The pressure is sought at which BaTiO3 (cubic perovskite) has a mean nearest-neighbour distance of 2.139 Å, within 0.001 Å, using calculations with PBEsol in GPAW. Calculations are available only at 0, 1.5, 3 and 4.5 GPa.

The search starts at 0 GPa, which gives 2.156 Å. The value so far is too high. Since pressure usually brings the atoms closer together, the next setting is 3 GPa, which gives 2.144 Å. Drawn through the last two runs, a straight line meets the target at about 4.3 GPa. The next run is at 4.5 GPa, the nearest setting, and gives 2.139 Å. This falls within the tolerance, which concludes the search.